Target: a band gap of 1.094 eV, give or take 0.100 eV. Candidates: 13 crystals that contain zinc. Method: r2SCAN in VASP, one crystal per run. The crystal structures were relaxed beforehand with PBEsol, a different method from the one used here. The table lists the known mean atomic mass of each candidate.

```
candidate             mean atomic mass (u)
ZnSiAs2 (I-42d)                       60.8
ZnCo2Ni (P4/mmm)                      60.5
V2ZnCdO7 (C2/m)                       35.6
MgZnGeO4 (Imma)                       32.3
ZrZn2 (cubic Laves)                   74.0
ZnAl4CdO8 (F-43m)                     29.6
Zn4Ga2O7 (P6_3/mmc)                   39.5
Zn3Hg2SeS4 (R3m)                      80.5
Zn3SeS2 (P3m1)                        56.5
La2ZnSiO6 (P4/mmm)                    46.7
Zn5CdO6 (R3)                          44.6
Zn2Ni2SbAs (P4mm)                     74.1
ZnCdCu4Pb2Te8 (Amm2)                 116.7
```

Earlier results for crystals that contain zinc show that those with a higher mean atomic mass mostly have a smaller band gap. That guides the choice here. Starting with Zn4Ga2O7, we get a band gap of 1.478 eV. The result is above the target, so we move to a higher mean atomic mass. La2ZnSiO6 has 46.7 u and gives 1.079 eV. That settles it. This crystal is the one looked for.